Searching crystals that contain gallium for a target formation energy

One at a time, 16 crystals that contain gallium are calculated with LDA in Quantum ESPRESSO 7.5 until one gives a formation energy of −2.176 eV/atom within 0.090 eV/atom. The table below lists the volume per atom of each candidate, known from earlier calculations.

```
candidate,structure,volume per atom (Å³)
ScAl6Ga3In2P12,P1,21.0
Y2ScGaN4,R-3m,12.0
La2AlGaO6,R-3,11.0
Al2GaAsP2,P3m1,20.7
GaSb2AsP2,P3m1,26.3
Ga5InSbP5,P3m1,21.7
CsGaCuAs2,P-4m2,26.0
Sr3Ga3Si2GeH3,R3,17.6
AlGaIn2O6,Cm,10.9
GaIn2Sb2As,P3m1,29.6
RbGaCuN2,P-4m2,16.5
GaRu,CsCl type,13.0
GaAlP2,P-4m2,19.8
GaN,wurtzite,11.1
Ga3As2P,P3m1,21.2
AlGaSbP,P3m1,23.6
```

Guided by earlier results for crystals that contain gallium, in which a larger volume per atom mostly accompanies a higher formation energy, the search picks candidates accordingly. The calculation for GaIn2Sb2As comes first and returns −0.069 eV/atom. Since the value is too high, RbGaCuN2 is tried next, having a smaller volume per atom of 16.5 Å³. It yields 0.062 eV/atom. Against expectation, RbGaCuN2 moves the result away from the target, so more than volume per atom is at work. The search proceeds. A smaller volume per atom is needed, and AlGaIn2O6 (10.9 Å³) is calculated next, returning −2.237 eV/atom. Matching the target of −2.176 eV/atom, this crystal is the one sought, found after three runs.